For MgZn3S4 (Pm), at which strain along [010] under uniaxial stress does the uniaxial stress come to 0.758 GPa within 0.200 GPa? This is settled by PET-OMat-S calculations in UPET. Runs can only be done at -2.4, -1.2, +1.2 and +2.4 %. Nothing in between is available.

A first calculation at +2.4 % comes out at 1.725 GPa.

Current result too high. Physically, more stretching needs more tensile stress. That points towards +1.2 %, which returns 0.884 GPa.

That is near enough to 0.758 GPa. Search finished after two runs.